### Matching a wanted electron affinity within films with (11-20) faces

We search 13 films with (11-20) faces for an electron affinity of 4.40 eV, within 0.08 eV, calculating one candidate at a time with PBE in SIESTA 5.4.2. All structures were taken after a relaxation with PBEsol. Known from earlier work, the band gap of each candidate is shown below.

```
candidate          crystal structure              film  band gap (eV)
MgCd3Te2S2(11-20)                R3m            10.8 Å          1.508
InAuSe2(11-20)                   R3m             6.5 Å          0.358
Al3SbAs2(11-20)                 P3m1             8.3 Å          0.889
ScTlSe2(11-20)                  R-3m             5.8 Å          0.550
AlGa2Sb2P(11-20)                P3m1             4.2 Å          1.515
LaAlH6(11-20)                   R-3m             6.4 Å          2.491
K4ZnP2(11-20)                   R-3m            13.9 Å          0.577
MgScGaO4(11-20)                  R3m             8.2 Å          3.113
Ga2SbP(11-20)                   P3m1             8.1 Å          1.123
Ga3SbAsP(11-20)                 P3m1             8.1 Å          0.921
RbCd4As3(11-20)                 R-3m             4.5 Å          1.267
AlGaInAs3(11-20)                P3m1             6.2 Å          0.374
SiC(11-20)                  wurtzite  12.3 Å, H-capped          2.675
```

Earlier results for films with (11-20) faces show that those with a larger band gap mostly have a smaller electron affinity. This guides the choice among the candidates. The first candidate is AlGa2Sb2P(11-20), with an electron affinity of 3.53 eV. This is too low, so a crystal with a smaller band gap is next: K4ZnP2(11-20), with 0.577 eV. It gives 1.58 eV. Against the rule of thumb, K4ZnP2(11-20) lies further from the target. Other factors than the band gap play a part, and we go on. To raise the result, we choose InAuSe2(11-20), whose band gap of 0.358 eV is smaller. The calculation gives 4.39 eV. That settles the search: this crystal is the one wanted.